Which biaxial strain in the (100) plane gives GaAlP2 (P-4m2) the wanted density

The task is to find the biaxial strain in the (100) plane that gives GaAlP2 (P-4m2) a density of 3.22 g/cm³ within 0.01 g/cm³. Each run is a PET-OMat-S calculation in UPET. Runs are restricted to the following settings: -2.4, -1.6, -0.8 and 0 %.

I started at 0 %, which gives 3.15 g/cm³. So far the value is too low. The next setting follows from the fact that stretching a crystal usually lowers its density, which points to −0.8 %. Its result is 3.19 g/cm³. Drawing a straight line through the last two results gives roughly −1.40 %. The next run is at −1.6 %, the nearest available setting, and gives 3.23 g/cm³. That result is within the tolerance of the target, which ends the search.

Below is each run in turn, in the same order as in the text above.

\begin{tabular}{lr}
\hline
strain (\%) & density (g/cm³) \\
\hline
0 & 3.15 \\
-0.8 & 3.19 \\
-1.6 & 3.23 \\
\hline
\end{tabular}